The aim of this search is to find which of 13 films with (11-20) faces has a surface energy of 0.73 J/m², within 0.08 J/m². The surface energy is calculated with PET-MAD-S 1.6 in UPET 0.3.1 for one candidate at a time. For each candidate, the mean nearest-neighbour distance is already known from earlier calculations. These values are listed below.

| candidate | crystal structure | film | mean nearest-neighbour distance (Å) |
|---|---|---|---|
| Al4AsP3(11-20) | R3m | 7.9 Å | 2.3434 |
| GaInP2(11-20) | P3m1 | 6.0 Å | 2.3809 |
| MoC(11-20) | WC type | 8.7 Å | 2.1113 |
| Pb3TeSeS(11-20) | P3m1 | 6.6 Å | 2.7803 |
| In5As3P2(11-20) | R3m | 8.6 Å | 2.5665 |
| InPb(11-20) | R-3m | 10.5 Å | 3.2210 |
| BaAlSi(11-20) | P-6m2 | 6.4 Å | 2.7914 |
| CdHgTeS(11-20) | P3m1 | 8.7 Å | 2.5703 |
| Ca2P(11-20) | R-3m | 6.2 Å | 2.7245 |
| Ga2CS(11-20) | R3m | 3.5 Å | 1.9741 |
| In3Sb2P(11-20) | P3m1 | 4.5 Å | 2.6473 |
| YScAlN3(11-20) | P3m1 | 8.0 Å | 2.0665 |
| Al4SbAs2P(11-20) | P3m1 | 6.1 Å | 2.4201 |

The choice was guided by a trend seen in earlier results for films with (11-20) faces, namely that a larger mean nearest-neighbour distance mostly comes with a lower surface energy. As a starting point, In3Sb2P(11-20) is calculated, giving a surface energy of 0.40 J/m². This is too low, so a crystal with a smaller mean nearest-neighbour distance is tried next: In5As3P2(11-20), whose mean nearest-neighbour distance is 2.5665 Å. It gives 0.61 J/m². With the result too low, Al4SbAs2P(11-20) is chosen next for its smaller mean nearest-neighbour distance of 2.4201 Å. It gives 0.71 J/m². Since this lies within the tolerance, the crystal in question is the one sought, and the search stops after three runs.